A density of 8.8 g/cm³, within 0.2 g/cm³, is sought among 10 crystals that contain rhodium. Candidates are calculated one after another with PET-OMat-S in UPET 0.3.1.

For all candidates, the mean atomic mass is known in advance. The values are as follows.

<table>
<tr><th>candidate</th><th>mean atomic mass (u)</th></tr>
<tr><td>MnRh2Sn (Heusler)</td><td>94.87</td></tr>
<tr><td>Ti5Al10Rh (P4mm)</td><td>38.25</td></tr>
<tr><td>Ti3AlCoNiRh2 (Amm2)</td><td>61.75</td></tr>
<tr><td>Mn4FeRh7Si4 (P-43m)</td><td>69.27</td></tr>
<tr><td>MnNiRhSn (F-43m)</td><td>83.81</td></tr>
<tr><td>Ni3Rh5 (Cmm2)</td><td>86.33</td></tr>
<tr><td>V2CrRh5 (Cm)</td><td>83.55</td></tr>
<tr><td>Al2Cu5Rh (R-3m)</td><td>59.33</td></tr>
<tr><td>LaYRh6Sn4 (P6/mmm)</td><td>110.01</td></tr>
<tr><td>AgRh3 (Cu3Au type)</td><td>104.15</td></tr>
</table>

Earlier results for crystals that contain rhodium show that those with a higher mean atomic mass mostly have a higher density. This trend guided the choice of candidates. The first candidate is V2CrRh5. Its density is 10.2 g/cm³. This is too high. A crystal with a lower mean atomic mass is next. This is Ti3AlCoNiRh2, with a mean atomic mass of 61.75 u. It gives 7.3 g/cm³. By a linear estimate, the target lies at a mean atomic mass of about 73.03 u. The nearest candidate left is Mn4FeRh7Si4 (69.27 u). It gives 8.8 g/cm³. The crystal meets the condition. The search took three runs.